TiCoSi (P-62m): the share of Si replaced by Ge is sought at which the formation energy equals −0.66 eV/atom within 0.01 eV/atom. Runs use MACE-MPA-0 in MACE. Runs are available only at 0, 33.3, 66.7 and 100 %.

Starting at 33.3 %, the calculation gives −0.73 eV/atom.
This is below the target. To find which way to go, a second run follows at 100 %. It gives −0.61 eV/atom.
A straight line through the last two runs reaches the target at about 72 %. The nearest available setting, 66.7 %, gives −0.66 eV/atom.
This meets the target of −0.66 eV/atom within tolerance, so no further runs are needed.

All runs described above are listed below in the order performed.

```
share replaced (%)  formation energy (eV/atom)
33.3                                     −0.73
100                                      −0.61
66.7                                     −0.66
```